At what biaxial strain in its plane does the minimum direct gap of Sn4Se3S5 (single layer) reach 1.10 eV, to within 0.01 eV? We answer this with calculations using PBEsol in VASP. The runs are restricted to 0, +1.2, +2.4 and +4.8 %, and no other settings can be used.

The first run, at +4.8 %, gives 1.18 eV. At the extreme setting the value is too high. With no setting further out to try, the search has to continue on the opposite side, and +2.4 % is the next candidate. Its result is 1.10 eV. This result is close enough to the target, so no further runs are needed.